## Tuning the strain normal to the plane of CsPbCl3 (cubic perovskite) by biaxial strain in the (001) plane

The aim was to find the biaxial strain in the (001) plane at which CsPbCl3 (cubic perovskite) attained a strain normal to the plane of -0.21 % within 0.03 %. Calculations were performed with r2SCAN in GPAW 26.7.0. Only the settings -1, -0.5, +0.5 and +1 % were available for the calculations.

We started at -0.5 % and obtained 0.15 %.

Because a crystal that is stretched in a plane usually gets thinner across it and the last result was too high, the search proceeded to +0.5 %. This run gave -0.14 %.

Continuing in the same direction beyond the last setting, a run at +1 % gave -0.29 %.

No setting satisfied the tolerance. The target of -0.21 % fell between the results for +0.5 % and +1 %, which are neighbours among the available settings. +0.5 % gave the nearest value, -0.14 %. A straight-line interpolation between the two results reached the target at about +0.73 %.